# Finding the biaxial strain in its plane that gives TiS2 (single layer) a chosen ionisation energy

At which biaxial strain in its plane does TiS2 (single layer) have an ionisation energy of 6.320 eV, within 0.010 eV? Calculations with r2SCAN in GPAW 26.7.0 provide the answer. We cannot choose the setting freely, because runs are possible only at 0, +1, +2 and +3 %.

The first run, at +1 %, gives 6.223 eV. That is too low, and a single run does not show which way to move, so a second run follows at +2 %. It gives 6.321 eV. With this value inside the tolerance, the search is complete after two runs.